**Searching among crystals of two elements for a wanted mean nearest-neighbour distance**

Among 15 crystals of two elements, I searched for the one whose mean nearest-neighbour distance is 2.7788 Å, with a tolerance of 0.0600 Å. I calculated the mean nearest-neighbour distance for each candidate in turn using r2SCAN+D4 in VASP. The table below lists the mean atomic mass of each candidate, which was already known.

| candidate | mean atomic mass (u) |
|---|---|
| NaI (rock salt) | 74.9 |
| AlN (zinc blende) | 20.5 |
| CdSb (Pbca) | 117.1 |
| SiS2 (Ibam) | 30.7 |
| InSe (R3m) | 96.9 |
| SiO2 (P6_222) | 20.0 |
| AgTe3 (Im-3m) | 122.7 |
| Bi2Te (P-3m1) | 181.9 |
| InSe (P-6m2) | 96.9 |
| SiO2 (P3_221) | 20.0 |
| CdO (zinc blende) | 64.2 |
| BAs (zinc blende) | 42.9 |
| MgS (zinc blende) | 28.2 |
| LuS (rock salt) | 103.5 |
| LiCl (wurtzite) | 21.2 |

Since earlier results for crystals of two elements show that a higher mean atomic mass mostly means a larger mean nearest-neighbour distance, I used the mean atomic mass to decide where to look next. I started with Bi2Te, which gave 3.1016 Å. Because the result was too high, I looked for a lower mean atomic mass and chose AgTe3 at 122.7 u. I got 3.0390 Å. This was too high, so I chose a crystal with a lower mean atomic mass next: InSe (R3m), whose mean atomic mass is 96.9 u. It gave 2.6469 Å. A linear estimate from the last two results pointed to a mean atomic mass of about 105.6 u. I picked LuS, with 103.5 u, as the closest remaining crystal and obtained 2.6681 Å. The value was too low. I therefore picked CdSb, with a higher mean atomic mass of 117.1 u, and got 2.8183 Å. That meets the target of 2.7788 Å within the tolerance, so this is the crystal I wanted, found after five runs.